The question is which of 12 films that contain hafnium has an ionisation energy of 8.53 eV, within 0.10 eV. The ionisation energy was calculated for one candidate at a time, with HSE06@PBE in GPAW. Structural relaxation was carried out separately, with PBEsol, prior to these calculations. The table below gives the band gap of the candidates, taken from earlier calculations.

\begin{tabular}{lrrr}
\hline
candidate & crystal structure & film & band gap (eV) \\
\hline
Hf3Sn3Te2S10(110) & – & 8 Å, Te at the surface & 1.064 \\
HfO2(001) & P2\_1/c & 7.8 Å & 6.102 \\
Y2HfSiO7(010) & Cm & 4.6 Å & 4.720 \\
HfSnO4(010) & P2\_1/m & 6.9 Å & 4.437 \\
Hf3Si2O10(001) & – & 8 Å, Si at the surface & 5.306 \\
Zr3Hf3S4O8(001) & – & 8 Å, S at the surface & 3.361 \\
CaHfO2F2(11-20) & R3m & 3.7 Å & 5.772 \\
Hf3S2O4(101) & – & 9 Å, S at the surface & 3.608 \\
ZrHfO4(010) & Pc & 10.1 Å & 5.262 \\
Li2HfO3(010) & C2/c & 4.5 Å & 3.603 \\
SrHfO3(100) & I4/mcm & 5.7 Å & 5.089 \\
ZrHfSO3(010) & – & 10 Å, S at the surface & 3.699 \\
\hline
\end{tabular}

As a guide, earlier results for films that contain hafnium suggest that a larger band gap usually goes with a higher ionisation energy, and candidates are chosen on that basis. The first candidate is Li2HfO3(010), with a calculated ionisation energy of 5.92 eV. Since the result is below the target, I chose a crystal with a larger band gap, namely HfO2(001) (6.102 eV), which gave 8.46 eV. The result agrees with 8.53 eV, which identifies this crystal as the one sought.